### Adjusting the biaxial strain in the (0001) plane to obtain a given minimum direct gap in ScIn3O6 (R3)

This section describes how I searched for the biaxial strain in the (0001) plane at which the minimum direct gap of ScIn3O6 (R3) equals 2.80 eV within 0.01 eV, with calculations at the LAK level in VASP. All calculations used structures that had previously been relaxed with PBE. Only -0.8, 0, +0.8 and +1.6 % can be used as settings.

I started at 0 %, which gives 2.96 eV.
The first result exceeds the target. To find out which way to go, I made a second run at -0.8 % and obtained 3.02 eV.
A linear estimate from the last two points gives about +2.13 %, so I chose the nearest available setting, +1.6 %. This yields 2.80 eV.
This falls within the tolerance, which ends the search after three runs.